Which of 14 point defects in crystals that contain selenium has a change in volume per atom of 1.24 %, within 0.20 %? The change in volume per atom is calculated with PBE+D3(BJ) in VASP 6.6.1, one candidate at a time. From earlier calculations, the candidates have the following values of distance to the site's neighbours.

| candidate | crystal structure | defect | mean distance to neighbours (Å) |
|---|---|---|---|
| Mo2Sn2SeS7 | P3m1 | 25% Re | 2.4146 |
| NbWSe2S2 | P-6m2 | 25% Sb | 2.6973 |
| InSe | P-6m2 | 6.25% As | 2.6077 |
| Bi4Se3 | R-3m | Br-doped, +0.8% biaxial strain in the (0001) plane, cell of 28 atoms | 3.1894 |
| Ga2SeS | R3m | 12.5% Cd | 2.5359 |
| HfSeS | P3m1 | P-doped, +1.5% biaxial strain in the (0001) plane, cell of 27 atoms | 2.5552 |
| In6Te3Se2S | P3m1 | Pb-doped, cell of 48 atoms | 2.8895 |
| Zr2Te2SeS | P3m1 | As-doped, cell of 24 atoms | 2.6211 |
| W3MoSe3S5 | Cm | 20% P | 2.4284 |
| Mo2SeS3 | C2/m | Fe-doped, cell of 24 atoms | 2.3619 |
| ScSbTeSe2 | R3m | I-doped, cell of 35 atoms | 3.1429 |
| PtSnSe2S2 | Pm | As-doped, cell of 24 atoms | 2.5669 |
| Mo2TeSe3 | Pmm2 | 16.7% As | 2.5393 |
| ZrHf2TaSe8 | P2/m | La-doped, cell of 24 atoms | 2.8632 |

Within point defects in crystals that contain selenium, earlier data show that crystals with a larger distance to the site's neighbours mostly also have a larger change in volume per atom. This is used to direct the search. The first candidate is La-doped ZrHf2TaSe8, whose change in volume per atom comes out as 3.85 %. Since the result is too high, Ga2SeS with 12.5% Cd is chosen next for its smaller distance to the site's neighbours of 2.5359 Å. The result is 1.12 %. This crystal fulfils the requirement. No further candidates are examined.